At which biaxial strain in the (001) plane does the strain normal to the plane of Ni2Pt2SiGe3 (Pm) come to 1.605 %, within 0.300 %? This is determined here with PBE calculations carried out in CP2K 2026.2. The calculations are possible at the settings -3, -1.5, +1.5 and +3 % and at no others.

At +3 %, the first run gives a value of -3.219 %. A crystal that is stretched in a plane usually gets thinner across it, as is known from physics. With the current value too low, this fixes the side on which the next setting lies, and -1.5 % was therefore run. Its result was 1.730 %. With this result the target of 1.605 % is met within the tolerance, and the search ends. If the results are interpolated, the setting for exactly 1.605 % comes out at roughly -1.39 %.